**Dependence of the volume per atom of AlNi2 (P-3m1) on strain along [11-20] under uniaxial stress**

The strain along [11-20] under uniaxial stress at which AlNi2 (P-3m1) attains a volume per atom of 11.262 Å³, within 0.007 Å³, is sought through calculations with r2SCAN in VASP 6.6.1. Values exist only at 0, +1.5, +3 and +4.5 %, with no intermediate settings.

The first run, at 0 %, gives 11.209 Å³.

The value so far is too low. Since stretching a crystal usually gives it more volume, the next run uses +1.5 %, which gives 11.222 Å³.

Going further in the same direction, the run at +3 % gives 11.266 Å³.

This is within the tolerance of the target, and the search ends.

Interpolation between the runs places the exact value of 11.262 Å³ at about +2.86 %.

The runs described above are listed below in the order performed.

| strain (%) | volume per atom (Å³) |
|---|---|
| 0 | 11.209 |
| 1.5 | 11.222 |
| 3 | 11.266 |